## Finding the biaxial strain in its plane that gives GeSn2Se6 (single layer) the wanted effective hole mass

The task is to find out at which biaxial strain in its plane the effective hole mass of GeSn2Se6 (single layer) equals 0.36 mₑ, within 0.01 mₑ, using calculations with PBE in FLEUR. A different method, PBEsol, was used earlier to relax the crystal structures. For this question, the runs are limited to 0, +1.5, +3 and +6 %. Other settings cannot be computed here.

Our first run is at 0 %. It gives 0.32 mₑ. Here is what we know so far: the first run used the end of the range, and its value is too low. The remaining settings all lie on one side of it. Trying +1.5 % next, we get 0.33 mₑ. The linear estimate from the last two runs is about +6.0 %. The closest setting we can use is +6 %, which gives 0.41 mₑ. If we draw a straight line through the last two results, it hits the target at about +3.2 %. We run the nearest available setting, +3 %, and get 0.36 mₑ. This falls within the tolerance, so the search is finished.